## Which strain along [11-20] under uniaxial stress gives SiC (R3m) the wanted volume per atom

To find the strain along [11-20] under uniaxial stress at which the volume per atom of SiC (R3m) is 10.600 Å³, within 0.010 Å³, I ran a series of calculations with PET-OMat-S in UPET 0.3.1. Runs are possible only at -1.6, -0.8, 0, +0.8 and +1.6 %, so that is the set of settings to choose from.

The first run, at -1.6 %, gave 10.364 Å³.
The value so far was too low, and since stretching a crystal usually gives it more volume, the next setting had to lie on the side that corrects this. I chose 0 %, which gave 10.484 Å³.
A linear estimate from the last two runs gives roughly +1.55 %, and since +1.6 % is the nearest available setting, I ran that and obtained 10.602 Å³.
This run, at +1.6 %, gave 10.602 Å³, which is close enough to 10.600 Å³, and so three runs were enough.

Here are all the runs I just described, in the order I made them:

```
strain (%)  volume per atom (Å³)
-1.6                      10.364
0                         10.484
1.6                       10.602
```